Among films that contain cobalt, one crystal with the wanted net spin moment per atom

The task is to find, among 16 films that contain cobalt, one whose net spin moment per atom equals 0.966 μB to within 0.060 μB. Candidates are calculated one after another with PBEsol, using Quantum ESPRESSO 7.5. Earlier calculations provide the density of states near the Fermi level of each candidate, as listed below.

| candidate | crystal structure | film | DOS within 0.2 eV of the Fermi level (states/eV per atom) |
|---|---|---|---|
| Co2Pd7(311) | – | 10 Å, Co at the surface | 1.5 |
| BeCo(110) | CsCl type | 14.5 Å | 1.0 |
| Co2NiPt3(100) | C2/m | 19.6 Å | 1.2 |
| Co2PBr(11-20) | P-6m2 | 4.8 Å | 0.7 |
| CoCu(10-10) | NiAs type | 6.4 Å | 1.0 |
| CoAg(001) | – | 8 Å, Co at the surface | 1.6 |
| CdCoAs(100) | P4/nmm | 6.0 Å | 0.8 |
| Al3Co(11-20) | R-3m | 8.4 Å | 0.7 |
| MnCoB2(100) | Pmn2_1 | 9.0 Å | 0.5 |
| BaCo2As2(101) | I4/mmm | 11.1 Å | 0.8 |
| Ta5Co9Ag6(0001) | – | 10 Å, Ag at the surface | 0.7 |
| Co3Ni2(001) | C2/m | 11.6 Å | 1.2 |
| CoAg2Sn2(11-20) | P-6m2 | 4.4 Å | 0.9 |
| Fe2Co5(100) | C2/m | 12.2 Å | 0.9 |
| CrCo2Pd3O6(010) | C2/m | 12.8 Å | 0.5 |
| Fe2Co3Ni3(111) | – | 8 Å, Co at the surface | 1.0 |

Earlier results for films that contain cobalt show that those with a higher density of states near the Fermi level mostly also have a larger net spin moment per atom, and this guides the choice among the candidates. The first candidate is MnCoB2(100), whose net spin moment per atom comes out as 0.508 μB. The last result lies below the target, which points to a crystal with a higher density of states near the Fermi level. Co2PBr(11-20), at 0.7 states/eV per atom, produces 0.344 μB. The result for Co2PBr(11-20) moved away from the target, against the rule of thumb, so the density of states near the Fermi level is evidently not all that counts. The search continues. With the value below the target, BeCo(110) is chosen for its higher density of states near the Fermi level of 1.0 states/eV per atom. Its result is 0.248 μB. With BeCo(110), the value moved in the wrong direction, a reminder that the density of states near the Fermi level is only a rough guide. The search proceeds. Since the value is too low, the next candidate should have a higher density of states near the Fermi level. Co2Pd7(311), with 1.5 states/eV per atom, gives 0.740 μB. Too low, then. Moving to a higher density of states near the Fermi level leads to CoAg(001) (1.6 states/eV per atom), for which the calculation returns 0.969 μB. This crystal is therefore the one sought, and the search ends here.